Which of 12 crystals that contain antimony has a volume per atom of 27.932 Å³, within 0.700 Å³? We calculate the volume per atom candidate by candidate with r2SCAN in VASP. The candidates and their known mean atomic mass are:

<table>
<tr><th>candidate</th><th>structure</th><th>mean atomic mass (u)</th></tr>
<tr><td>HfIrSb</td><td>half-Heusler</td><td>164.2</td></tr>
<tr><td>TlSbF8</td><td>Amm2</td><td>47.8</td></tr>
<tr><td>Al2SbAs</td><td>Pmm2</td><td>62.7</td></tr>
<tr><td>Cd4Sb2O</td><td>I4/mmm</td><td>101.3</td></tr>
<tr><td>Al3GaIn2Sb2As4</td><td>C2</td><td>77.0</td></tr>
<tr><td>GaIn3Sb3As</td><td>Amm2</td><td>106.8</td></tr>
<tr><td>LaAl2SbO6</td><td>P4/mmm</td><td>41.1</td></tr>
<tr><td>Ga2In2SbAsP2</td><td>P1</td><td>78.5</td></tr>
<tr><td>BiSb</td><td>R3m</td><td>165.4</td></tr>
<tr><td>Al4Sb3N</td><td>Cm</td><td>60.9</td></tr>
<tr><td>In6Sb2P3N</td><td>P3m1</td><td>86.6</td></tr>
<tr><td>Si3Sb4</td><td>Fd-3m</td><td>81.6</td></tr>
</table>

Among crystals that contain antimony, a higher mean atomic mass mostly goes with a larger volume per atom, according to earlier results. We use this to pick the next candidate.

1. We start with LaAl2SbO6. The calculation gives 10.570 Å³.
2. Too low. Next comes HfIrSb, with a higher mean atomic mass of 164.2 u. We obtain 20.769 Å³.
3. To raise the result, we pick BiSb, whose mean atomic mass is higher at 165.4 u. The calculation gives 34.140 Å³.

After three runs, we stop the search. Judging from the results and the rule that guides the search, the wanted crystal has a mean atomic mass between 164.2 u and 165.4 u. No remaining candidate has a mean atomic mass in this interval. Of the computed crystals, BiSb comes closest, with 34.140 Å³.